This search goes through 13 crystals with the rutile structure, calculating one lattice parameter c at a time with r2SCAN in VASP, until one comes within 0.05 Å of 2.67 Å. The following table shows the known mean atomic mass of each candidate.

| candidate | mean atomic mass (u) |
|---|---|
| MoS2 | 53.4 |
| SnO2 | 50.2 |
| CaSi2 | 32.1 |
| RuS2 | 55.1 |
| SiS2 | 30.7 |
| CoF2 | 32.3 |
| TiO2 | 26.6 |
| IrSe2 | 116.7 |
| TiH2 | 16.6 |
| CdH2 | 38.1 |
| ZnH2 | 22.5 |
| HfO2 | 70.2 |
| SiO2 | 20.0 |

Earlier results for crystals with the rutile structure show that those with a higher mean atomic mass mostly have a larger lattice parameter c. We use this to guide the choice of the next candidate. The search starts with HfO2, which gives 3.21 Å. The value lies above the target. We therefore choose a crystal with a lower mean atomic mass, namely MoS2 (53.4 u), which gives 3.25 Å. Against the rule of thumb, MoS2 took us further from the target. The mean atomic mass is clearly not the only factor, so the search continues. Since the result is above the target, we look for a lower mean atomic mass. CdH2, at 38.1 u, gives 3.12 Å. That is too high. Moving to a lower mean atomic mass, we take ZnH2, whose mean atomic mass is 22.5 u. Its result is 2.71 Å. ZnH2 gives 2.71 Å, close enough to 2.67 Å, and the search is complete.